Target: a lattice parameter c of 3.8778 Å for HfRhGe (P-62m), within 0.0020 Å, to be reached by adjusting the pressure. Runs use r2SCAN in GPAW. Runs are possible only at 0, 2, 4, 6 and 8 GPa.

Starting at 4 GPa: 3.9014 Å. Pressure usually shortens the lattice parameters. With the current value too high, that points to 6 GPa, which gives 3.8899 Å. A linear estimate from the last two runs points to about 8.1 GPa. The closest available setting, 8 GPa, gives 3.8789 Å. Close enough to 3.8778 Å, and the search stops here.